Finding the pressure at which LaV2AgO6 (P4/mmm) reaches a target lattice parameter a

At what pressure is the lattice parameter a of LaV2AgO6 (P4/mmm) 3.827 Å, to within 0.003 Å? We find out with PBE calculations in Quantum ESPRESSO. Runs are possible only at 0, 2, 4 and 8 GPa.

A run at 0 GPa opens the search with 3.845 Å.

Because pressure usually shortens the lattice parameters, a value that is too high calls for a step toward 4 GPa. That run yields 3.819 Å.

A straight line through the last two results puts the target at roughly 2.8 GPa. At 2 GPa, the nearest setting available, the value is 3.832 Å.

2 GPa and 4 GPa sit next to each other in the list of settings. Their results enclose 3.827 Å, but each misses it by more than the tolerance. The search stops here with 2 GPa as the closest, at 3.832 Å. A straight line between the two points crosses the target near 2.8 GPa.